Looking through films with (001) faces that contain phosphorus for the right electron affinity

Goal: find a crystal among 10 films with (001) faces that contain phosphorus with an electron affinity of 3.7 eV ± 0.1 eV. Each candidate gets its own PBEsol run in GPAW 26.7.0. Here is the mean nearest-neighbour distance for each candidate, taken from earlier calculations.

| candidate | crystal structure | film | mean nearest-neighbour distance (Å) |
|---|---|---|---|
| Na3PS4(001) | I-43m | 10.4 Å | 2.35 |
| PtP2(001) | Pa-3 | 5.7 Å | 2.21 |
| Ba5P4(001) | Pnma | 8.4 Å | 2.92 |
| SrInP(001) | – | 9 Å, In at the surface | 2.69 |
| Zn3AsP5(001) | – | 14 Å, As at the surface | 2.24 |
| Na3AlP2(001) | Ibam | 9.0 Å | 2.58 |
| CuP2(001) | P2_1/c | 13.7 Å | 2.21 |
| AgP2(001) | P2_1/c | 10.7 Å | 2.26 |
| Zn3SbP5(001) | – | 14 Å, Sb at the surface | 2.26 |
| RhPSe(001) | P2_13 | 11.6 Å | 2.30 |

The choice leans on earlier results for films with (001) faces that contain phosphorus, where a larger mean nearest-neighbour distance has mostly meant a smaller electron affinity. Starting with PtP2(001), the calculated electron affinity is 4.9 eV. The result is above the target, so the next candidate should have a larger mean nearest-neighbour distance. Na3PS4(001) has 2.35 Å and comes out at 3.3 eV. A straight line through the last two results puts the target at a mean nearest-neighbour distance of about 2.31 Å. Among the remaining candidates, RhPSe(001) comes nearest, at 2.30 Å. It gives 4.9 eV. Nothing found after three runs. The goal was 3.7 eV, and the results point to a mean nearest-neighbour distance somewhere between 2.30 Å and 2.35 Å. No candidate left to try sits in that range. The nearest value came from Na3PS4(001), with 3.3 eV.